Using PBEsol in GPAW 26.7.0, I went through 12 crystals that contain indium one at a time to find one with an effective hole mass of 0.592 mₑ, allowing 0.080 mₑ. The structures were not relaxed in these runs, as that had already been done with r2SCAN. Earlier calculations had given the minimum direct gap for every candidate, listed below.

```
candidate          minimum direct gap (eV)
AlIn7P8 (P-42m)                      0.791
YGa2InN4 (I-4)                       1.611
YScInN3 (C2/m)                       1.047
Li2In2SeS3 (C2)                      1.960
InBN2 (P3m1)                         0.880
GaInP2 (Pmn2_1)                      0.947
AlInO3 (R-3)                         2.771
LiInSe2 (I4/mcm)                     1.243
AlIn3P4 (Pm)                         1.060
ScInSiGeO7 (P1)                      3.229
AlGaIn6Se8 (Amm2)                    0.383
ZnGaInTe4 (I-4)                      0.939
```

In earlier results for crystals that contain indium, the effective hole mass was mostly larger when the minimum direct gap was larger, which I used to pick the next candidate.

My first pick was GaInP2, with a result of 0.168 mₑ. The result fell short, so the next pick was YGa2InN4, which has a larger minimum direct gap (1.611 eV). That gave 1.262 mₑ. From a linear estimate based on the last two results, the target corresponded to a minimum direct gap of roughly 1.204 eV. The closest remaining candidate was LiInSe2, at 1.243 eV, which gave 0.544 mₑ. That was within the tolerance of the target, so this crystal was the one I was looking for.